This run series determines the thickness of a film with (110) faces at which the minimum direct gap of SiS2 (I-42d) reaches 2.753 eV, within 0.006 eV. Each run is an r2SCAN calculation in the unnamed plane-wave code. Calculations are restricted to the settings 7.8, 9.7, 11.7 and 13.6 Å.

The first run is at 11.7 Å. It gives 2.856 eV.

The result lies above the target. The direction of change is not yet known. The next run, at 9.7 Å, gives 2.836 eV.

The direction was right, but the step was too small. A run at 7.8 Å, further along, follows. The result is 2.750 eV.

The target of 2.753 eV is reached within the tolerance. The search stops after three runs.